Finding the biaxial strain in the (001) plane that gives ZrSiO4 (I4_1/a) a chosen mean nearest-neighbour distance

The task is to find the biaxial strain in the (001) plane at which ZrSiO4 (I4_1/a) has a mean nearest-neighbour distance of 1.7383 Å, within 0.0009 Å. The calculations use SevenNet-0+D3(BJ) in SevenNet 0.13.0. Runs are possible only at -1, -0.5, 0, +0.5 and +1 %.

The search starts at +0.5 %. The result is 1.7470 Å.

So far the value is too high. It is known that stretching a crystal usually moves its atoms apart. This points to 0 % as the next setting. The result is 1.7427 Å.

A straight line through the last two runs reaches the target near -0.51 %. The nearest available setting is -0.5 %, which gives 1.7384 Å.

This is within the tolerance. The search ends.